Using rSCAN in VASP 6.6.1, I looked for the share of Ta replaced by Mo at which the density of TaB2 (P6/mmm) equals 12.14 g/cm³ to within 0.20 g/cm³. The settings available to me were limited to 0, 33.3, 66.7 and 100 %.

The first calculation, at 33.3 %, comes out at 10.69 g/cm³. Since the value is too low and one run cannot show the direction, I added a run at 0 %. It gives 12.28 g/cm³. This falls within the tolerance, and I stopped there.